Choosing the biaxial strain in the (0001) plane that gives AlGa2InSe6 (R3) its target volume per atom

Which biaxial strain in the (0001) plane gives AlGa2InSe6 (R3) a volume per atom of 21.78 Å³, within 0.04 Å³? Runs with PBEsol in the unnamed plane-wave code settle this. We may carry out runs at -1.6, -0.8, 0, +0.8 and +1.6 % and at no intermediate or additional settings.

Run 1 at 0 %: 22.01 Å³. The value so far is too high. Since stretching a crystal usually gives it more volume, the next setting to try is -1.6 %, which gives 21.56 Å³. Linearly, the target would lie at about -0.82 %. The closest setting available is -0.8 %. It gives 21.78 Å³. That is close enough to the target, so we stop here.